## Target volume per atom of Al2Pt (antifluorite): scan over biaxial strain in the (001) plane

The question was at which biaxial strain in the (001) plane the volume per atom of Al2Pt (antifluorite) would come to 17.36 Å³, with a tolerance of 0.03 Å³. Calculations with PET-OMAD-S in UPET 0.3.1 were used to answer it. Only the settings -2, -1, 0, +1 and +2 % were accessible to the calculations.

We started at 0 %, which gave 17.07 Å³. So far the value had been too low. It is established that stretching a crystal usually gives it more volume, so +2 % was chosen for the next run, and it gave 17.36 Å³. That result was close enough to 17.36 Å³, so the search stopped after two runs.